## Finding a target ionisation energy among films that contain indium

Finding which of the 12 films that contain indium has an ionisation energy of 6.033 eV, within 0.040 eV, meant calculating the candidates one after the other, which I did with LDA in CP2K. I should add that the structures used here had already been relaxed with PBE.

For each candidate, the band gap is known from earlier calculations. Here they are:

```
candidate,crystal structure,film,band gap (eV)
In5Sb2As2P(11-20),R3m,8.9 Å,0.7
GaInAsP(100),Pmn2_1,8.3 Å,1.1
In5As4N(11-20),R3m,8.5 Å,0.6
ScZnInO4(11-20),R3m,3.4 Å,2.2
AlGaIn2N4(11-20),P3m1,8.4 Å,0.7
Ga2In3As4P(100),Imm2,4.2 Å,1.1
AlGaInN3(11-20),P3m1,6.6 Å,1.1
ScInO3(10-10),P6_3/mmc,9.0 Å,1.3
Al3In3Sb2AsP3(10-10),P31m,6.3 Å,0.5
In5AsP4(100),I-4m2,8.5 Å,1.0
In2SbP(110),–,"8 Å, Sb at the surface",0.5
In2SeS(100),Pmn2_1,8.2 Å,1.2
```

In earlier results for films that contain indium, the ones with a larger band gap mostly have a higher ionisation energy too, so I picked candidates with that in mind.

The search began with Ga2In3As4P(100), at 5.205 eV. That is too low, so next I took a crystal with a larger band gap: ScInO3(10-10), whose band gap is 1.3 eV. It gave 6.025 eV. That matches 6.033 eV, so this crystal is the one the search was after.